Search over strain along [110] under uniaxial stress for a wanted uniaxial stress of Fe2PtRu (P4/mmm)

The strain along [110] under uniaxial stress at which the uniaxial stress of Fe2PtRu (P4/mmm) reaches 3.0 GPa, within 0.4 GPa, was determined by calculations with PET-OMat-S in UPET. The settings at which runs are possible are limited to -1.6, -0.8, +0.8 and +1.6 %.

The search was started at +0.8 %, where 1.6 GPa was obtained.

So far the value is too low. The next setting, +1.6 %, was picked on the side indicated by the fact that more stretching needs more tensile stress, and it gave 3.1 GPa. This lies within the tolerance, and the search was stopped after two runs.